### Choice of pressure to reach a specified maximum zone-centre phonon frequency without LO shift for AlAu2 (I4/mmm)

This section determines, by PBEsol calculations in the unnamed code, the pressure that brings the maximum zone-centre phonon frequency without LO shift of AlAu2 (I4/mmm) to 205 cm⁻¹ with a tolerance of 3 cm⁻¹. Calculations can be run only at the following settings: 0, 4, 8, 12 and 16 GPa.

The first run, at 0 GPa, gives 198 cm⁻¹.

Next is 8 GPa, which gives 229 cm⁻¹. It was chosen because the first run, at an extreme of the range, gave a value below the target, so only one side of the range was left to search.

The runs at 0 GPa and 8 GPa now bracket the target. A run at the intermediate setting 4 GPa gives 215 cm⁻¹.

Between the adjacent settings 0 GPa and 4 GPa the result crosses 205 cm⁻¹, but neither result is within tolerance, so no available setting qualifies. The closest is 0 GPa (198 cm⁻¹). Interpolating linearly between them gives an estimate of about 1.6 GPa.